## Screening of crystals that contain selenium for a chosen value of the formation energy

Using CP2K 2026.2 at the LDA level, I search 14 crystals that contain selenium for a formation energy of -0.5160 eV/atom, with a tolerance of 0.0200 eV/atom, calculating one candidate at a time. Below, the candidates are listed with their mean atomic mass, which is already known.

| candidate | mean atomic mass (u) |
|---|---|
| In8Se7S (P3m1) | 94 |
| Ge2Bi2Te3SeS (Cm) | 117 |
| CdSnTeSe (P4/mmm) | 109 |
| TiSnSe4 (C2/m) | 80 |
| ZnHg3Te2SeS (Cm) | 129 |
| GaBiTeSe2 (R3m) | 113 |
| Al2Ag2SeS3 (C2) | 56 |
| Cd4TeSeS2 (Pm) | 90 |
| Zn4TeSeS2 (Cm) | 67 |
| Sn4Se5S3 (Cm) | 80 |
| Zn5HgTeSe5 (P3m1) | 87 |
| ZnSeCl (P2_1/m) | 60 |
| Zn4Te3Se (P-4m2) | 90 |
| InSb3Se6 (R3m) | 95 |

Since earlier results for crystals that contain selenium mostly pair a higher mean atomic mass with a higher formation energy, I use the mean atomic mass to pick which candidate to try.

A first calculation for Ge2Bi2Te3SeS yields -0.1219 eV/atom.

Too high. A crystal with a lower mean atomic mass comes next, namely TiSnSe4 at 80 u, which gives -0.6796 eV/atom.

The result falls short of the target. I therefore choose InSb3Se6, whose mean atomic mass is higher at 95 u, and obtain -0.3049 eV/atom.

A linear estimate from the last two points gives a mean atomic mass of about 87 u. I therefore calculate Zn5HgTeSe5, with 87 u the closest remaining, and get -0.5268 eV/atom.

The value agrees with -0.5160 eV/atom within the tolerance, so this crystal is the answer to the search.